**Determination of the pressure that yields a target mean nearest-neighbour distance in SnAs (rock salt)**

Using GPAW 26.7.0 at the WC level, we search for the pressure at which the mean nearest-neighbour distance of SnAs (rock salt) equals 2.807 Å within 0.003 Å. In the present work, only the settings 0, 1.5, 3 and 4.5 GPa were accessible to calculation.

The first run, at 0 GPa, gives 2.859 Å. The current value is too high. As pressure usually brings the atoms closer together, the appropriate next setting is 1.5 GPa, for which the calculation returned 2.840 Å. A linear estimate from the last two runs gives about 4.1 GPa. The nearest setting that can be used is 4.5 GPa, yielding 2.808 Å. This falls within the tolerance, and the search is accordingly concluded.